The question is this. At which share of Hf replaced by Ti does the volume per atom of ZrHf3O8 (P-42m) reach 10.619 Å³, within 0.040 Å³? We answer it with calculations using PBEsol+U in VASP 6.6.1. Runs can only be made at 0, 33.3, 66.7 and 100 %.

The first run, at 0 %, gives 10.855 Å³.

The first setting tried was the outermost one available. The value it produced was too high. Only one direction is left open. The next run uses 33.3 % and returns 10.612 Å³.

This is within the tolerance of the target, so the search ends after two runs.